Task: which of 9 crystals of space group Pmm2 that contain nitrogen has a formation energy of −0.9168 eV/atom, within 0.0300 eV/atom? We calculate the formation energy with rev-vdW-DF2 in Quantum ESPRESSO, one candidate at a time.

For each candidate, the mean nearest-neighbour distance is known from earlier work. Here are the values.

```
candidate,mean nearest-neighbour distance (Å)
AlBN2,1.54
GaB3As2N2,1.64
B2AsN,1.59
GaBN2,1.55
Al2B2AsN3,1.64
InB3As2N2,1.67
Ga2B2PN3,1.71
AlB3As2N2,1.63
In2B2PN3,1.83
```

Which candidate comes next? For crystals of space group Pmm2 that contain nitrogen, earlier results help. A larger mean nearest-neighbour distance there mostly means a higher formation energy.

1. First we calculate GaB3As2N2. Its formation energy is 0.1369 eV/atom.
2. The value is above the target. So the next crystal should have a smaller mean nearest-neighbour distance. GaBN2 has 1.55 Å, and it gives −0.4917 eV/atom.
3. The result is too high, so we go to a smaller mean nearest-neighbour distance. The next candidate is AlBN2 (mean nearest-neighbour distance 1.54 Å). We get −0.9142 eV/atom.

This matches the target of −0.9168 eV/atom. The search ends here.